The task in this exercise is to find the biaxial strain in the (110) plane that brings the in-plane stress of Pb2SeS (P4/mmm) to -4.51 GPa, to within 0.40 GPa, using LDA as implemented in SIESTA. Calculations are available only at the following settings: -2.4, -1.2, +1.2 and +2.4 %.

We begin at -1.2 % and obtain -2.19 GPa. Recall that more stretching needs more tensile stress. The value so far being too high, the next run takes -2.4 %, and the result is -4.76 GPa. With this result inside the tolerance, the search ends after two runs. By interpolation, the setting for exactly -4.51 GPa is about -2.28 %.